Tuning the change in volume per atom of CsCrP2Se7 (C2) through the pressure

I wanted to find the pressure at which CsCrP2Se7 (C2) has a change in volume per atom of -4.453 % (tolerance 0.400 %), so I ran CP2K 2026.2 with PBE at several settings. Of all the settings, only 0.5, 1, 1.5 and 2 GPa are open to me for runs.

I began with 2 GPa, which gave -12.894 %. The value from my first run was too low, and that run had used the last setting available in that direction. That left one side only, so I tried 1.5 GPa and got -10.685 %. A straight line through the last two runs reaches the target at about 0.09 GPa. The nearest setting I could use was 0.5 GPa, and it gave -4.546 %. This is close enough to -4.453 %, and the search ended with that run.